## Sheets that contain chlorine: screening by ionisation energy

The ionisation energy of 12 sheets that contain chlorine is calculated one by one with LDA in SIESTA until one comes to 7.899 eV within 0.070 eV. Known band gap of the candidates, from earlier calculations:

\begin{tabular}{lrr}
\hline
candidate & form & band gap (eV) \\
\hline
Zn3CdCl8 & single layer & 4.61 \\
HgCl2 & single layer & 2.88 \\
NiRuCl6 & single layer & 0.42 \\
Zn3Si2PbCl18 & single layer & 1.25 \\
PbCl2 & single layer & 2.90 \\
Zn3SiPb2Cl18 & single layer & 1.30 \\
CdCl2 & parallel, Cl over Cl & 3.97 \\
ZnSiCl6 & single layer & 3.64 \\
PbClF & single layer & 3.28 \\
CuCl & single layer & 1.76 \\
LiBiCl4 & 2 layers & 2.67 \\
LiClO4 & single layer & 6.08 \\
\hline
\end{tabular}

Earlier results for sheets that contain chlorine show that those with a larger band gap mostly have a higher ionisation energy. This trend guides the choice of candidates, and it applies only to sheets that contain chlorine.

1. A first calculation for LiClO4 yields 8.059 eV.
2. Above target, so a smaller band gap is needed. Zn3CdCl8, at 4.61 eV, gives 7.930 eV.

This crystal is the one sought, and the search ends after two runs.